For BaSrHf2O6 (P4/mmm), which biaxial strain in the (001) plane brings the strain normal to the plane to 0.5 %, within 0.1 %? We calculate it with PBE, using GPAW. Only -2, -1, +1 and +2 % are possible settings for a run here.

Run one, at -2 %: 1.0 %.

We are too high at the moment. We know that a crystal that is stretched in a plane usually gets thinner across it. That points to +1 %, which gives -0.4 %.

From the last two runs, a straight line gives about -0.9 %. Closest available is -1 %, which gives 0.5 %.

This is close enough to 0.5 %, within the tolerance. The search ends after three runs.